Target: a surface energy of 0.45 J/m², within 0.01 J/m², for Sb (R-3m). Setting varied: thickness of a film with (11-20) faces. Method: PBE in VASP. Calculations are available only at 4.4, 8.8, 13.1 and 17.5 Å.

Run one, at 13.1 Å: 0.40 J/m². The value lies below the target. With one point the direction is unknown, so a second run follows at 8.8 Å, giving 0.33 J/m². The last step went the wrong way. The next run, on the other side at 17.5 Å, gives 0.45 J/m². This is within the tolerance, so the search ends.

Each run mentioned above appears in the table below, earliest first.

```
thickness (Å),surface energy (J/m²)
13.1,0.40
8.8,0.33
17.5,0.45
```